### Search for a target band gap among crystals that contain zinc

Which of 11 crystals that contain zinc comes to a band gap of 2.197 eV, within 0.100 eV, was determined through successive PBEsol+D3 calculations in GPAW, one candidate per run. The crystal structures used in these calculations had previously been relaxed with PBEsol. The mean atomic mass of each candidate is already known and is listed in the following table.

```
candidate   structure  mean atomic mass (u)
ZnSO4           F-43m                    27
Zn2Al3InO8         Cm                    32
MgZnSe2         P-4m2                    62
Mg4ZnCdAs4         Pm                    57
CaZn2            Imma                    57
Zn3HgSe2S2       Amm2                    77
ZnS          wurtzite                    49
Zn3Cd3SeS5       P3m1                    64
Mg2ZnO3         P-3m1                    27
LiZn4Bi2P      P4/mmm                    90
Ba2ZnN2        I4/mmm                    74
```

Earlier results for crystals that contain zinc show that those with a higher mean atomic mass mostly have a smaller band gap, and this trend guided the choice.

1. For ZnSO4, the first crystal calculated, the band gap is 4.466 eV.
2. Too high a value calls for a higher mean atomic mass, so Zn3Cd3SeS5, with 64 u, follows and gives 1.116 eV.
3. From the last two results, a linear estimate points to a mean atomic mass of about 52 u. Among the crystals not yet calculated, ZnS lies nearest, at 49 u, and gives 2.162 eV.

This crystal is therefore the one that was sought, and the search ended there.